Which of 12 crystals that contain germanium has a minimum optical phonon frequency of 118.87 cm⁻¹, within 4.00 cm⁻¹? The minimum optical phonon frequency is calculated with PET-OMat-S in UPET, one candidate at a time. In the following table, the bulk modulus known from earlier calculations is shown for each candidate.

```
candidate           bulk modulus (GPa)
Y2TiGe2 (P4/mbm)                  85.0
Zn4Si2GeSnN8 (P1)                163.4
GeC (R-3m)                       124.1
SrZnCuGe2 (I-4m2)                 61.2
Al3Co4Ge (Pmmm)                  170.2
Ge2SnPb (P-4m2)                   40.8
Si4GeSn2C5 (P3m1)                137.7
IrRu7Si6Ge2 (Pm)                 207.6
FeSiGe (Cmmm)                    140.2
Si5Ge7 (P3m1)                     69.2
Co2Ni2Si7Ge (Fmm2)               146.9
Nb2VSi5Ge (I4mm)                 151.9
```

The choice is guided by earlier results for crystals that contain germanium, in which the minimum optical phonon frequency is mostly higher where the bulk modulus is higher. The first candidate is Y2TiGe2, and its minimum optical phonon frequency comes out as 76.33 cm⁻¹. Too low a value calls for a higher bulk modulus, and Si4GeSn2C5, with 137.7 GPa, is calculated next, yielding 57.05 cm⁻¹. With Si4GeSn2C5, the distance to the target increases, so the bulk modulus cannot be the only relevant quantity. The search is carried on. As the value lies below the target, Al3Co4Ge is selected, having a higher bulk modulus of 170.2 GPa. It gives 116.91 cm⁻¹. For Al3Co4Ge, 116.91 cm⁻¹ is found, which satisfies the target. In all, three runs were required.